At which biaxial strain in the (001) plane does the mean nearest-neighbour distance of Al2GaSb2As (Imm2) come to 2.570 Å, within 0.001 Å? We run PW91 calculations in VASP to find out. At present the workflow accepts just the settings 0, +0.5, +1 and +1.5 %.

Our first run uses 0 % and returns 2.561 Å. The current value is too low, and stretching a crystal usually moves its atoms apart. The next run therefore uses +0.5 % and returns 2.565 Å. A linear estimate from the last two runs puts the target near +1.12 %. We run the nearest available setting, +1 %, and get 2.570 Å. This lies within the tolerance, and the search closes after three runs.